Our aim is a mean nearest-neighbour distance of 2.384 Å for Al3In2P5 (R3m), within 0.002 Å. The setting to vary is the biaxial strain in the (10-10) plane, and each run is a SevenNet-l3i5+D3(BJ) calculation in SevenNet 0.13.0. Runs can be done at -1.5, -0.75, 0, +0.75 and +1.5 %, but not at any setting in between or beyond.

At 0 %, the first result is 2.401 Å.

So far the value is too high. Since stretching a crystal usually moves its atoms apart, the next setting to try is −0.75 %, which gives 2.392 Å.

Drawing a straight line through the last two points puts the target near −1.42 %, so we run at −1.5 %, the closest setting available, and get 2.384 Å.

That falls close enough to 2.384 Å, and the search is done.